To identify a crystal with a formation energy of -0.29 eV/atom (tolerance 0.06 eV/atom) among 8 crystals of space group P3m1, candidates were calculated sequentially with PBEsol in SIESTA. The table below gives the mean atomic mass for each candidate.

| candidate | mean atomic mass (u) |
|---|---|
| Si5Sn | 43.2 |
| GePb2C | 124.8 |
| Li2Ga2InAs | 57.2 |
| AlGa2AsP2 | 50.5 |
| InCuAuSn | 123.5 |
| SiSn3O8 | 42.7 |
| In8Sb4AsP3 | 98.3 |
| MgZn5O6 | 37.3 |

Among crystals of space group P3m1, a higher mean atomic mass has mostly been found together with a higher formation energy in earlier results. This trend is used to select candidates. In8Sb4AsP3 is calculated first and gives -0.09 eV/atom. Above target. Next is Li2Ga2InAs, with a lower mean atomic mass (57.2 u). Result: -0.26 eV/atom. This crystal is the one sought, and the search ends.